**Crystals that contain indium: a search by band gap**

Which of these 11 crystals that contain indium has a band gap of 1.11 eV, within 0.06 eV? We calculate the band gap for one candidate at a time, using r2SCAN+rVV10 in VASP 6.6.1. The crystal structures themselves come from an earlier relaxation with LDA, a separate method.

The mean atomic mass is already known for every candidate. Here it is:

\begin{tabular}{lr}
\hline
candidate & mean atomic mass (u) \\
\hline
In3AsP2 (P6\_3mc) & 80.22 \\
YSc3InN5 (Cm) & 40.86 \\
ScInN2 (Pmmn) & 46.95 \\
Ti2InAg (P4mm) & 79.61 \\
AlIn6Sb3As4 (Imm2) & 98.63 \\
NbInPb2O6 (P4/mmm) & 71.81 \\
Sc2AlInN4 (Pmm2) & 35.97 \\
Sc2ZrHfIn2Co4 (Amm2) & 82.50 \\
InBP2 (R3m) & 46.89 \\
InCu3 (P-3m1) & 76.36 \\
InPt2As (Pmn2\_1) & 144.98 \\
\hline
\end{tabular}

We can use a trend seen in earlier results for crystals that contain indium. Those with a higher mean atomic mass mostly have a smaller band gap, which tells us where to look.

First we calculate Sc2AlInN4 and get a band gap of 1.62 eV. The value is above the target. We move to a higher mean atomic mass and pick ScInN2, with 46.95 u, which gives 2.24 eV. Here the rule of thumb fails, since ScInN2 gives a value further from the target. The mean atomic mass is not all that matters, so we keep searching. We are above the target, which points to a higher mean atomic mass. The next candidate is AlIn6Sb3As4, with a mean atomic mass of 98.63 u, and it gives 0.22 eV. Following a straight line through the two latest results, we want a mean atomic mass near 75.86 u. InCu3, with 76.36 u, is the closest one left. It gives 0.00 eV. The value for InCu3 went the wrong way, even though its mean atomic mass suggested otherwise. So the mean atomic mass is not all that counts, and we continue. Since the result is too low, the next candidate should have a lower mean atomic mass. We take NbInPb2O6 (71.81 u) and get 1.12 eV. This crystal meets the target of 1.11 eV, so no more candidates need to be checked. In total the search took five runs.